Here the question is which of 13 sheets that contain bismuth gives an ionisation energy of 6.6 eV. A deviation of 0.1 eV is allowed. The ionisation energy is calculated candidate by candidate, using HSE06@PBE in GPAW 26.7.0. The crystal structures were relaxed beforehand with PBE+D3(BJ).

Earlier calculations give the band gap of each candidate. The table lists them.

```json
[
  {"candidate": "CdBiClO2", "form": "2 layers", "band gap (eV)": 4.07},
  {"candidate": "Bi2TeSe2", "form": "3 layers", "band gap (eV)": 1.07},
  {"candidate": "Bi2S2O", "form": "single layer", "band gap (eV)": 1.23},
  {"candidate": "BiAsN2F2", "form": "single layer", "band gap (eV)": 3.32},
  {"candidate": "CaBiS2F", "form": "single layer", "band gap (eV)": 1.15},
  {"candidate": "LiBiCl4", "form": "3 layers", "band gap (eV)": 3.77},
  {"candidate": "BiSbI6", "form": "2 layers", "band gap (eV)": 2.84},
  {"candidate": "Bi4Sb2Te9", "form": "single layer", "band gap (eV)": 1.27},
  {"candidate": "Bi2Te2S", "form": "3 layers", "band gap (eV)": 0.69},
  {"candidate": "Bi4Te4SeS", "form": "single layer", "band gap (eV)": 1.44},
  {"candidate": "BiClO", "form": "3 layers", "band gap (eV)": 3.64},
  {"candidate": "Bi2SbAsTe5Se", "form": "single layer", "band gap (eV)": 0.92},
  {"candidate": "BiSbTeSe2", "form": "single layer", "band gap (eV)": 1.38}
]
```

Among sheets that contain bismuth, a larger band gap mostly goes with a higher ionisation energy. Earlier results show this. We use it to pick the next candidate.

1. The first calculation is for Bi2Te2S. It gives an ionisation energy of 5.1 eV.
2. Too low. The next candidate needs a larger band gap. That is BiSbI6, at 2.84 eV. Its result is 6.5 eV.

This crystal meets the target of 6.6 eV. The search is complete.